FeS (P4/nmm): biaxial strain in the (001) plane required for a given in-plane stress

The biaxial strain in the (001) plane is sought at which FeS (P4/nmm) has an in-plane stress of -0.67 GPa (tolerance 0.20 GPa). Runs are done with optB88-vdW in SIESTA. Only -1, -0.5, +0.5 and +1 % are available as settings for the runs.

The initial calculation is made at +0.5 % and returns 0.97 GPa. The result so far is too high, and more stretching needs more tensile stress. On that basis the search continues with -0.5 %, which returns -0.62 GPa. This agrees with the target within tolerance, which ends the search.